**Adjusting the biaxial strain in the (0001) plane to reach a target mean nearest-neighbour distance in Cu3Au3Sn2 (P-6m2)**

I looked for the biaxial strain in the (0001) plane at which Cu3Au3Sn2 (P-6m2) has a mean nearest-neighbour distance of 2.7427 Å, allowing 0.0020 Å either way, using PET-OMat-S in UPET. Only the settings -1, 0, +1 and +2 % can be run, and no values in between.

A first run at +2 % gave a value of 2.7388 Å. 0 % was tried next, because the first run, made at the end of the range of settings, gave a value that was too low and left candidates on one side only. It gave 2.7590 Å. The results at 0 % and +2 % bracket the target. The next run, at +1 % between them, gave 2.7485 Å. The target of 2.7427 Å falls between the results for the neighbouring settings +1 % and +2 %. Since neither result is within the tolerance, no setting qualifies. The best available is +2 %, with 2.7388 Å, and a linear estimate between the two results gives about +1.6 %.